# Picking a crystal with a given defect formation energy from titanium vacancies

Which of these 10 titanium vacancies reaches a defect formation energy of 1.2 eV (within 0.2 eV)? We check one candidate after another with PBEsol calculations in the unnamed code. We start from the outward shift of the neighbours of the candidates, which earlier calculations have already provided.

| candidate | crystal structure | defect | mean outward shift of neighbours (Å) |
|---|---|---|---|
| Zr2HfTi2N5 | C2/m | Ti vacancy, cell of 29 atoms | 0.12 |
| TiPdGe | P-62m | Ti vacancy, cell of 26 atoms | 0.01 |
| TiAl2 | Cmmm | Ti vacancy, cell of 35 atoms | -0.03 |
| Ti | P6/mmm | Ti vacancy (14-fold site), cell of 35 atoms | 0.01 |
| TiW | P2_1/m | Ti vacancy, cell of 31 atoms | -0.04 |
| TiTaNb2C4 | P4mm | Ti vacancy, cell of 31 atoms | 0.06 |
| Ti3NbO8 | Cmmm | Ti vacancy (site 2 of 2), cell of 23 atoms | 0.14 |
| TiNbB2 | Amm2 | Ti vacancy, cell of 27 atoms | 0.04 |
| ZrTi3Si4 | Pm | Ti vacancy (site 3 of 3), cell of 31 atoms | -0.05 |
| Ti5Ge3 | P6_3/mcm | Ti vacancy (8-fold site), cell of 31 atoms | -0.06 |

Earlier results for titanium vacancies show that those with a larger outward shift of the neighbours mostly have a higher defect formation energy. We use that to pick the next candidate.

1. Our first calculation is for the Ti vacancy in TiAl2. The result is 2.2 eV.
2. Too high, so the next candidate should have a smaller outward shift of the neighbours. We take the Ti vacancy in ZrTi3Si4 (-0.05 Å) and get 3.7 eV.
3. The result for the Ti vacancy in ZrTi3Si4 went the wrong way, so the outward shift of the neighbours alone does not decide it. We continue with the search. To bring the value down, we choose a crystal with a smaller outward shift of the neighbours, namely the Ti vacancy in Ti5Ge3 (-0.06 Å). The result is 1.3 eV.

The result falls inside the tolerance, so this crystal is the one we were after.